Here the search runs over crystals, not settings: 8 crystals of three elements, each calculated in turn with r2SCAN+D3(BJ)-ATM in the unnamed plane-wave code, until one has an effective electron mass of 0.180 mₑ within 0.010 mₑ. All structures had first been relaxed with a separate method, PBE.

Here is the band gap of each candidate, as found in earlier calculations.

| candidate | structure | band gap (eV) |
|---|---|---|
| ZrHf2N4 | Pm | 2.57 |
| Si3Ge3N8 | Cc | 3.59 |
| Al2SbAs | P-4m2 | 1.06 |
| K6InAs3 | P2_1/m | 0.67 |
| Mg6ZnSe7 | R-3m | 1.54 |
| Mg6ZnS7 | R-3m | 2.40 |
| ZrSn2N4 | Pm | 1.01 |
| Cs6InAs3 | P2_1/m | 0.90 |

In earlier results for crystals of three elements, the effective electron mass mostly rises with the band gap, so a larger band gap points to a larger effective electron mass. This guides our choice.

We start with ZrSn2N4. Its effective electron mass comes out as 0.239 mₑ.

That is too high, so the next crystal should have a smaller band gap: K6InAs3, with 0.67 eV. It gives 0.181 mₑ.

That matches 0.180 mₑ closely enough, and we have found our crystal.